Question for this entry: which of the 9 crystals that contain lead reaches a band gap of 0.456 eV (within 0.100 eV)? Each candidate gets its own HSE06 calculation in the unnamed code. Before these runs, the structures were relaxed with r2SCAN.

I list the known mean atomic mass of every candidate here:

<table>
<tr><th>candidate</th><th>mean atomic mass (u)</th></tr>
<tr><td>Pb6SeS5 (P-6m2)</td><td>123.54</td></tr>
<tr><td>ZnSnPb2Te4 (P2/m)</td><td>138.61</td></tr>
<tr><td>HgPbTe2 (P-4m2)</td><td>165.75</td></tr>
<tr><td>Ti2SnPb3O9 (Cmmm)</td><td>65.34</td></tr>
<tr><td>BaPbO3 (cubic perovskite)</td><td>78.51</td></tr>
<tr><td>HfPbBi2O6 (Pmm2)</td><td>89.96</td></tr>
<tr><td>SrSn2PbO6 (P4/mmm)</td><td>62.82</td></tr>
<tr><td>Zr2Pb3O7 (I4/mmm)</td><td>76.34</td></tr>
<tr><td>SnPb2TeSe2 (Immm)</td><td>136.44</td></tr>
</table>

For crystals that contain lead, earlier results suggest that when the mean atomic mass is higher, the band gap is mostly smaller. That guides my next pick.

I started with HfPbBi2O6 and got 1.998 eV. That is too high, so next is a crystal with a higher mean atomic mass: Pb6SeS5, at 123.54 u. It gives 1.788 eV. The result is above the target, so I picked HgPbTe2, with a higher mean atomic mass of 165.75 u. Result: 0.440 eV. Close enough to 0.456 eV. This is the one.